The aim is to find, among 16 crystals that contain niobium, a crystal whose formation energy is −3.071 eV/atom within 0.100 eV/atom. Each candidate is calculated in turn with r2SCAN in VASP.

The table lists the mean nearest-neighbour distance for each candidate, taken from earlier calculations.

| candidate | structure | mean nearest-neighbour distance (Å) |
|---|---|---|
| TaNb2In | P2/m | 2.79 |
| TaNb5N6 | P-6m2 | 2.23 |
| Hf3Nb3C2N4 | C2/m | 2.22 |
| NbO2 | C2/m | 1.93 |
| HfNb2MoC4 | C2/m | 2.21 |
| TiNbO4 | I-4m2 | 2.00 |
| NbSiO4 | I4_1md | 1.80 |
| Hf5NbB4 | P4/m | 2.27 |
| NbRuP | half-Heusler | 2.52 |
| HfTa2NbC4 | Cm | 2.24 |
| NbW2Si5Ge | Cm | 2.62 |
| TaNb3N4 | C2 | 2.22 |
| LiNb4O5F | P4/mmm | 2.15 |
| Rb2TaNbO6 | Fm-3m | 2.19 |
| TaNbAl12Mo2 | Pmmm | 2.68 |
| NbCu6Mo | P4/mmm | 2.55 |

Earlier results for crystals that contain niobium show that those with a larger mean nearest-neighbour distance mostly have a higher formation energy, and this guides the choice.

The search starts with LiNb4O5F, which gives −2.471 eV/atom. That is too high, so a crystal with a smaller mean nearest-neighbour distance comes next: TiNbO4, with 2.00 Å. It gives −3.068 eV/atom. It is therefore the crystal that was sought, and no further candidates need checking.